Candidates are taken from 15 crystals of space group P3m1 and calculated one by one with UPET at the PET-OMAD-S level, until one has a Debye temperature within 20 K of 298 K. Table: mean nearest-neighbour distance per candidate, from earlier calculations.

| candidate | mean nearest-neighbour distance (Å) |
|---|---|
| HfMoAsC | 2.33 |
| Mg3Cd3Se5S | 2.56 |
| Si7C | 2.18 |
| MgCd2S3 | 2.48 |
| HfTa2CN2 | 2.20 |
| HfWCN | 2.21 |
| TaWMoP3 | 2.46 |
| CdZnS2 | 2.37 |
| Zr2HfTaN4 | 2.22 |
| SnPbSeS | 2.90 |
| Y2GaN3 | 2.10 |
| Ca2Mg4Bi3P | 2.86 |
| Be5CdSe6 | 2.25 |
| Nb2WCN2 | 2.19 |
| YSc2In3N6 | 2.30 |

In earlier results for crystals of space group P3m1, mean nearest-neighbour distance and Debye temperature mostly move in opposite directions: a larger mean nearest-neighbour distance means a lower Debye temperature. This informs which candidate is tried.

Candidate 1: Mg3Cd3Se5S, result 198 K. This is too low, so a crystal with a smaller mean nearest-neighbour distance is next: CdZnS2, with 2.37 Å. It gives 269 K. Linear estimate from the last two results: mean nearest-neighbour distance ≈ 2.29 Å. Nearest remaining candidate: YSc2In3N6 (2.30 Å), result 549 K. Fitting a straight line to the last two points gives a mean nearest-neighbour distance of about 2.36 Å. HfMoAsC, at 2.33 Å, is the nearest match left. It yields 424 K. The search ended without a match. Based on the results so far and the rule that guided the search, the wanted crystal should have a mean nearest-neighbour distance between 2.33 Å and 2.37 Å. None of the untried candidates lies in that range. The closest result was that of CdZnS2, at 269 K.